I look among 9 crystals of space group P-3m1 for one with a volume per atom of 10.8 Å³, within 0.3 Å³. Each candidate is calculated separately with SevenNet-l3i5 in SevenNet. The mean atomic mass of each candidate is already known and listed below.

| candidate | mean atomic mass (u) |
|---|---|
| Cu2HgSiO4 | 52 |
| SnPb2TeSe2 | 136 |
| Co3Ni2Ag | 67 |
| HfWN2 | 98 |
| YAl2N3 | 31 |
| Ba3Zr2TiO9 | 52 |
| Gd2SeO2 | 85 |
| Sr3ZrSn2O9 | 49 |
| Ga3Ni2 | 65 |

I choose the candidates using a trend from earlier results: among crystals of space group P-3m1, the volume per atom is mostly larger where the mean atomic mass is higher. For Ba3Zr2TiO9, the first candidate, I get a volume per atom of 14.6 Å³. Since the value is too high, I move to YAl2N3, whose mean atomic mass is lower at 31 u. The result is 10.4 Å³. Too low. The next candidate should have a higher mean atomic mass, so I pick Sr3ZrSn2O9 (49 u), which gives 14.2 Å³. After three runs, I have not found the crystal I am looking for. The results so far and the rule that guided the search put its mean atomic mass between 31 u and 49 u, but none of the candidates I have not yet tried falls in that range. The closest result was for YAl2N3, at 10.4 Å³.